# Finding the share of S replaced by Se that gives ZrHf3S8 (single layer) a chosen ionisation energy

The target is an ionisation energy of 6.07 eV for ZrHf3S8 (single layer), with a tolerance of 0.02 eV. Runs with r2SCAN in GPAW 26.7.0 are made at different values of the share of S replaced by Se until it is met. The accessible settings are limited to 0, 12.5, 62.5, 75 and 100 %.

The initial run is made at 0 % and gives 6.77 eV. The first run used an extreme setting, and its value was too high. Only settings on one side therefore remain. The next run uses 62.5 %. It gives 6.13 eV.

The last change brought the value closer without reaching the target. A further step to 100 % gives 5.96 eV. Drawing a straight line through the two latest points places the target near 76 %. The run is made at 75 %, the nearest available setting, and gives 6.08 eV. With this value the target is reached within the tolerance. The search is complete.

Table 1 gathers the runs described in this section. Each row corresponds to one run, in the order performed.

| share replaced (%) | ionisation energy (eV) |
|---|---|
| 0 | 6.77 |
| 62.5 | 6.13 |
| 100 | 5.96 |
| 75 | 6.08 |